Uniaxial stress of Ru4Si3Ge (R3) as a function of strain along [1-100] under uniaxial stress

For Ru4Si3Ge (R3), the strain along [1-100] under uniaxial stress is varied until the calculated uniaxial stress equals 7.636 GPa within 0.800 GPa. All runs use HSE06 in the unnamed plane-wave code. Calculations are available only at the following settings: -2.4, -1.2, +1.2 and +2.4 %.

The search begins at +1.2 %, which gives 3.761 GPa.

The value so far is too low. Since more stretching needs more tensile stress, the next run uses +2.4 %, which gives 7.220 GPa.

This meets the tolerance, and the search is complete after two runs.